# The band gap across crystals that contain chlorine: looking for a given value

This section searches 15 crystals that contain chlorine for one with a band gap of 3.891 eV. A deviation of 0.200 eV is allowed. Each candidate is calculated separately with PBE in Quantum ESPRESSO 7.5.

The table below lists the formation energy of each candidate. These values come from earlier calculations.

| candidate | formation energy (eV/atom) |
|---|---|
| Rb5ICl4 (P4/mmm) | −1.79 |
| Ba2Cl2O (Cmmm) | −2.50 |
| Cs2Pb2Br3Cl3 (Amm2) | −1.50 |
| CsK3Cl4 (Pm-3m) | −1.97 |
| GaCuAsCl (I2_12_12_1) | −0.27 |
| KCuCl3 (cubic perovskite) | −1.12 |
| CsCl (zinc blende) | −1.93 |
| In2PCl (R-3m) | −0.33 |
| BaHfGeCl (R3m) | −0.79 |
| CsPbI2Cl (Pmmm) | −1.26 |
| Cd3Br2Cl2F2 (Fmmm) | −1.33 |
| Na3BrCl2 (P-6m2) | −1.74 |
| Li6CdCl8 (Fm-3m) | −1.69 |
| CsPbCl3 (Amm2) | −1.58 |
| CsPbICl2 (P4/mmm) | −1.42 |

The choice of candidate follows earlier results. For crystals that contain chlorine, the band gap mostly falls as the formation energy rises. The search begins with BaHfGeCl. Its band gap is 0.000 eV. Since the value is too low, the search moves to a lower formation energy. The next candidate is CsK3Cl4, with −1.97 eV/atom. It gives 4.622 eV. A linear estimate from the last two results gives a formation energy of about −1.78 eV/atom. The closest remaining candidate is Rb5ICl4, at −1.79 eV/atom. Its result is 3.851 eV. The result lies within the tolerance. This crystal is the answer, found after three runs.